## Finding the biaxial strain in the (001) plane that gives HfSnO4 (Cmmm) a chosen density

For HfSnO4 (Cmmm) we are looking for the biaxial strain in the (001) plane that gives a density of 7.981 g/cm³, with a tolerance of 0.010 g/cm³. The calculations use PBEsol in SIESTA 5.4.2. Keep in mind that runs are possible only at 0, +0.8, +1.6 and +2.4 %, and at no other setting.

A first run at +0.8 % gives 7.901 g/cm³. The value so far is too low. We know that stretching a crystal usually lowers its density, so the next setting should be on the side this points to. That is 0 %, and it gives 7.987 g/cm³.

That is within the tolerance of the target, so the search ends here. Interpolating between the runs, the value of exactly 7.981 g/cm³ would sit at about +0.056 %.